Using LDA in SIESTA, we look for the biaxial strain in the (001) plane that brings the density of V4Zn5 (I4/mmm) to 7.57 g/cm³, within 0.01 g/cm³. Now, runs can be done at -1.6, -0.8, 0, +0.8 and +1.6 %, but not at any other setting.

We start at -1.6 %, which gives 7.73 g/cm³. The value so far is too high, and since stretching a crystal usually lowers its density, the next setting to try is 0 %, which gives 7.67 g/cm³. The step was in the right direction but too small. At +0.8 %, further on, we get 7.62 g/cm³. Drawing a straight line through the last two points puts the target near +1.60 %, so we go to +1.6 %, the closest available setting, and get 7.57 g/cm³. That is close enough, and with four runs made the search is finished.